This part of the data set looks for a crystal among 10 crystals that contain mercury whose effective hole mass is 0.24 mₑ, to within 0.02 mₑ. Candidates are calculated one after the other with r2SCAN in the unnamed plane-wave code.

Earlier calculations give the band gap of each candidate, and these values are listed in the following table.

| candidate | structure | band gap (eV) |
|---|---|---|
| Mg2CdHg2Te5 | C222_1 | 1.02 |
| Zn3Hg2SeS4 | I-4m2 | 0.71 |
| Sc2HgS4 | P-42m | 1.80 |
| Mg2Zn2HgSe5 | I-4m2 | 1.41 |
| BaHgSe2 | R-3m | 2.19 |
| Zn2HgTe2Se | P3m1 | 0.47 |
| Zn2HgSe3 | P1 | 0.65 |
| Zn3HgSeS3 | R3m | 1.46 |
| Zn2CdHgSe4 | R3m | 0.52 |
| MgCd3HgSe5 | Cm | 0.95 |

Since earlier results for crystals that contain mercury show that those with a larger band gap mostly also have a larger effective hole mass, the band gap served as a guide in choosing the next candidate.

The search starts with Zn3HgSeS3, whose effective hole mass comes out at 0.34 mₑ. To bring the value down, the search turns to Mg2Zn2HgSe5, which has a smaller band gap of 1.41 eV. Its result is 0.42 mₑ. The result for Mg2Zn2HgSe5 moved away from the target, against the rule of thumb, which shows that the band gap is not all that matters. The search continues from here. To bring the value down, the search turns to Mg2CdHg2Te5, which has a smaller band gap of 1.02 eV. Its result is 0.23 mₑ. This crystal is therefore the one the search was looking for, found after three runs.